The question here is which pressure gives Pt (fcc) a Fermi velocity of 4.484 ×10⁵ m/s, within 0.020 ×10⁵ m/s, and we settled it with PBE calculations in FLEUR MaX-R8.1. The crystal structures had been relaxed beforehand with r2SCAN. Calculations are available only at 0, 4, 8 and 16 GPa, so the answer is limited to these settings.

Starting at 0 GPa, we obtain 4.171 ×10⁵ m/s. With the first run at an extreme setting giving too low a value, there was only one way to go, and 8 GPa was run next, giving 4.340 ×10⁵ m/s.

From a straight line through the two latest points, the target should lie at about 14.8 GPa. The closest setting, 16 GPa, gives 4.493 ×10⁵ m/s. The result falls within the tolerance, so no further runs are needed. In total the search took three runs.